# Searching crystals of three elements for a target Fermi velocity

The task is to pick out, from 10 crystals of three elements, one with a Fermi velocity of 4.0 ×10⁵ m/s within 0.1 ×10⁵ m/s. The candidates are calculated singly with r2SCAN in the unnamed code. All geometries come from an earlier relaxation with PBE+D3(BJ).

The mean atomic mass is already known for every candidate and is listed below.

| candidate | structure | mean atomic mass (u) |
|---|---|---|
| TaAsBr | R3m | 112 |
| CuScO2 | P4/mmm | 35 |
| ZnSiN2 | P-6m2 | 30 |
| ZnGeN2 | P-6m2 | 42 |
| ZnSnN2 | P-6m2 | 53 |
| ZrTeSe | P3m1 | 99 |
| TlAuS2 | P3m1 | 116 |
| GaCuO2 | P4mm | 41 |
| Cu2TeS | P4mm | 72 |
| InCuO2 | P4mm | 53 |

We lean on earlier results for crystals of three elements, in which a higher mean atomic mass mostly goes together with a lower Fermi velocity. Starting with InCuO2, we get a Fermi velocity of 5.7 ×10⁵ m/s. The value is too high, so we went for ZrTeSe, which has a higher mean atomic mass of 99 u. It gives 4.0 ×10⁵ m/s. With that, we have found the crystal we wanted, and no further candidates need checking.